This entry searches 11 crystals that contain germanium for one with an effective hole mass of 2.10 mₑ, within 0.08 mₑ. Each candidate is calculated in turn with PBE in GPAW.

From earlier calculations, the candidates have the following values of band gap.

```
candidate      structure  band gap (eV)
Hf4Ti2SiGeO16       Pmmm            1.5
GeSnTeS               Cm            0.4
Ni4SiGeO8          F-43m            0.8
Hf3GeO8             Pmmm            1.5
HfSi2GeO8            P-1            2.5
Si11Ge                Cm            0.6
Ge5SnN8             R-3m            1.0
Zr3GeO8             Cmmm            2.3
Ti3Pt3SiGe2         P3m1            0.9
Si3Ge2                Cm            0.5
HfSi4Ge2SnO16         C2            3.7
```

For crystals that contain germanium, earlier results point to a simple pattern: the band gap and the effective hole mass tend to rise together. A larger band gap mostly means a larger effective hole mass, and the choice follows from that. Starting with Hf4Ti2SiGeO16, the calculation gives 1.92 mₑ. The value falls short, so the search turns to Zr3GeO8, whose band gap is larger at 2.3 eV. Its result is 2.10 mₑ. The result falls within the tolerance, so this crystal is the answer and no more candidates need checking.